A target mean nearest-neighbour distance among crystals of space group P3m1

This section searches 11 crystals of space group P3m1 for one with a mean nearest-neighbour distance of 2.607 Å, to within 0.030 Å. Candidates are calculated one at a time with rVV10 in the unnamed code.

For all candidates the mean atomic mass is available in advance, as shown below.

```
candidate       mean atomic mass (u)
InGeBi3Te7                    142.30
MoSnSeS3                       64.97
ZrTiSe2S2                      60.19
W4TeS7                         90.62
PTeI                           95.16
Nb2TeSe                        98.10
HfSeS                          96.51
Ta2NbWTe3Se2S3                106.30
TiMoSe2S2                      60.98
ZrSi2C3                        30.57
ScAl2InN4                      33.72
```

Among crystals of space group P3m1, earlier results show that those with a higher mean atomic mass mostly also have a larger mean nearest-neighbour distance. This trend guided the choice of candidates.

Starting with W4TeS7, the calculated mean nearest-neighbour distance is 2.471 Å. This is too low, so a crystal with a higher mean atomic mass is tried next: Ta2NbWTe3Se2S3, whose mean atomic mass is 106.30 u. It gives 2.618 Å. With this result the search is complete: this crystal is the one that was looked for, and it took two runs to find it.